Question: which of 12 crystals of space group R-3m has a band gap of 7.2 eV, within 0.2 eV? The band gap is calculated for one candidate at a time with vdW-DF-cx in Quantum ESPRESSO. Structures: relaxed with PBE before these calculations.

Candidates with their known mean atomic mass:

| candidate | mean atomic mass (u) |
|---|---|
| CsNaF2 | 48 |
| ZrTaC2 | 74 |
| Sn2TeSe | 111 |
| NaLiSb2F12 | 31 |
| Al3Cu | 36 |
| NaScF4 | 24 |
| Pb2TeSe | 155 |
| CuMo3 | 88 |
| NaLiBi2F12 | 42 |
| Sc2In3N5 | 50 |
| ZrTaGe2 | 104 |
| NaLiP2F12 | 20 |

Guide for the search: in crystals of space group R-3m, earlier results pair a higher mean atomic mass mostly with a smaller band gap.

1. Run 1: Al3Cu. Result 0.0 eV.
2. A lower mean atomic mass should raise the result. Candidate NaLiP2F12 (20 u) gives 7.3 eV.

That matches the target within tolerance. The search ends with this crystal.